Among 12 crystals of space group I-4m2, a crystal is sought with a band gap of 1.4 eV, within a tolerance of 0.2 eV. The band gap of each candidate is calculated in turn with rSCAN, using VASP. Relaxation of the crystal structures was carried out in advance with PBE. Known values of the mean atomic mass for all candidates are collected in the table below.

```
candidate,mean atomic mass (u)
PbBi2Te2S2,134.9
AlGa4Sb5,91.5
GeBi2Te2S2,115.7
Al3Ga2As5,59.5
NaAlH4,9.0
CsAlH4,27.3
AlTlH4,39.2
RbAlH4,19.4
KAlH4,11.7
LaTaGe2O8,49.4
LaTi2TaO8,45.3
YScAl2Ga4N8,36.2
```

Among crystals of space group I-4m2, a higher mean atomic mass has in earlier results mostly gone together with a smaller band gap. The search draws on this tendency. For YScAl2Ga4N8, the first candidate, the calculation yields 2.1 eV. Being too high, this value points to a crystal with a higher mean atomic mass. LaTaGe2O8, with 49.4 u, is calculated next and gives 3.4 eV. For LaTaGe2O8, the value departs from the target rather than approaching it. This shows that the mean atomic mass is not all that matters, and further candidates are considered. To lower the result, the search moves to a higher mean atomic mass, selecting AlGa4Sb5 (91.5 u). The value obtained is 0.3 eV. Being too low, this value points to a crystal with a lower mean atomic mass. Al3Ga2As5, with 59.5 u, is calculated next and gives 1.4 eV. Accordingly, this is the crystal that was looked for, and no further candidates need be examined.